## Finding the biaxial strain in the (001) plane at which SiGe5N8 (F-43m) reaches a target mean nearest-neighbour distance

We wanted to find the biaxial strain in the (001) plane at which the mean nearest-neighbour distance of SiGe5N8 (F-43m) came to 1.8425 Å, within 0.0010 Å, and answered this with PET-MAD-S 1.6+D3(BJ) calculations in UPET 0.3.1. Only -3, -2, -1 and 0 % were open to calculation, so the answer had to be chosen from among these values.

The first run, at -2 %, gave 1.8519 Å. Given a value that was too high, and given that stretching a crystal usually moves its atoms apart, the search moved to -3 %. The calculation returned 1.8425 Å. With the result inside the tolerance around the target of 1.8425 Å, the search finished after two runs.